In this example, runs with DD-RSH-CAM in VASP 6.6.1 are made at different settings of strain along [001] under uniaxial stress until the minimum direct gap of SiGe (zinc blende) lies within 0.02 eV of 2.30 eV. The crystal structures were relaxed beforehand with HSE06. Runs can be carried out at 0, +1.2, +2.4 and +3.6 %, and at no other setting.

Starting at +3.6 %, the calculation gives 2.04 eV.

Since the first run sat at the end of the available range and fell short of the target, the remaining candidates all lie on one side. +2.4 % is taken next and yields 2.17 eV.

From a linear estimate based on the last two runs, the target should be reached at roughly +1.2 %. The nearest available setting is +1.2 %, so the next run is made there. It gives 2.29 eV.

This is within the tolerance, so the search ends.